### Searching crystals of two elements for a target effective electron mass

The search covers 9 crystals of two elements. The goal is an effective electron mass of 0.27 mₑ, within 0.02 mₑ. One by one, candidates get a PBEsol calculation in Quantum ESPRESSO 7.5. For each candidate, the band gap comes from earlier calculations. They are listed here.

```
candidate         band gap (eV)
GaP (wurtzite)              1.3
K3Sb (Fm-3m)                0.9
CaCl2 (fluorite)            4.7
NaO (Immm)                  1.9
NaH (rock salt)             3.6
B6Sb (R-3m)                 2.0
Y2O3 (Ia-3)                 4.1
TiO2 (P4_12_12)             3.3
RbO (Immm)                  1.8
```

Earlier results for crystals of two elements show a pattern. Those with a larger band gap mostly have a larger effective electron mass. This guides the choice of the next candidate.

We start with RbO. The result is 0.66 mₑ. To bring the value down, we need a smaller band gap. K3Sb has 0.9 eV and gives 0.12 mₑ. A straight line through the last two results puts the target at a band gap of about 1.2 eV. Of the crystals left, GaP comes closest, at 1.3 eV. It gives 0.18 mₑ. The search ends here without a match. Going by the results so far and the rule behind the search, the wanted crystal should have a band gap between 1.3 eV and 1.8 eV. None of the untried candidates falls in that range. The closest result came from GaP, at 0.18 mₑ.